Looking through crystals of three elements for the target heat capacity at 300 K

This search covers 11 crystals of three elements. The aim is a heat capacity at 300 K of 25.5 J/(K·mol of atoms), within 0.3 J/(K·mol of atoms), calculated with PBEsol in VASP, one crystal after another.

The table lists the mean nearest-neighbour distance of every candidate, taken from earlier calculations.

```json
[
  {"candidate": "HfGaNi2", "structure": "Heusler", "mean nearest-neighbour distance (Å)": 2.60},
  {"candidate": "Cd4Te3S", "structure": "Cm", "mean nearest-neighbour distance (Å)": 2.67},
  {"candidate": "BaMg2Si2", "structure": "I4/mmm", "mean nearest-neighbour distance (Å)": 2.77},
  {"candidate": "Al3InP4", "structure": "P-43m", "mean nearest-neighbour distance (Å)": 2.40},
  {"candidate": "ZnCdSe2", "structure": "R3m", "mean nearest-neighbour distance (Å)": 2.49},
  {"candidate": "TiSi3C4", "structure": "P3m1", "mean nearest-neighbour distance (Å)": 1.90},
  {"candidate": "MgAgAs", "structure": "half-Heusler", "mean nearest-neighbour distance (Å)": 2.68},
  {"candidate": "Sr3PbF8", "structure": "Pm-3m", "mean nearest-neighbour distance (Å)": 2.50},
  {"candidate": "Y4CdHg3", "structure": "Im-3m", "mean nearest-neighbour distance (Å)": 3.18},
  {"candidate": "SnSiO4", "structure": "I4_1/amd", "mean nearest-neighbour distance (Å)": 1.71},
  {"candidate": "ZrNiGe", "structure": "half-Heusler", "mean nearest-neighbour distance (Å)": 2.52}
]
```

Earlier results for crystals of three elements show that those with a larger mean nearest-neighbour distance mostly have a higher heat capacity at 300 K. This guides the choice of candidates.

1. We begin the search at ZrNiGe, which yields 23.3 J/(K·mol of atoms).
2. Since the value is too low, we try BaMg2Si2, which has a larger mean nearest-neighbour distance (2.77 Å). Result: 23.6 J/(K·mol of atoms).
3. That is too low, so we move to a crystal with a larger mean nearest-neighbour distance: Y4CdHg3, at 3.18 Å. It gives 25.7 J/(K·mol of atoms).

This crystal fits 25.5 J/(K·mol of atoms), so the search closes after three runs.